Using PBEsol in VASP 6.6.1, I searched for the strain along [010] under uniaxial stress at which Zn3CdO4 (Pm) has a volume per atom of 12.92 Å³, to within 0.01 Å³. The available runs cover -1, 0, +1 and +2 % and nothing in between.

Starting at −1 %, I obtain 12.81 Å³.

At this point the value was too low, and it is known that stretching a crystal usually gives it more volume. Following that, I tried 0 %, which gave 12.85 Å³.

The linear estimate from the last two points is +1.8 %. I take +2 % as the nearest available setting. It gives 12.92 Å³.

This lies close enough to the target of 12.92 Å³, and I stopped after three runs.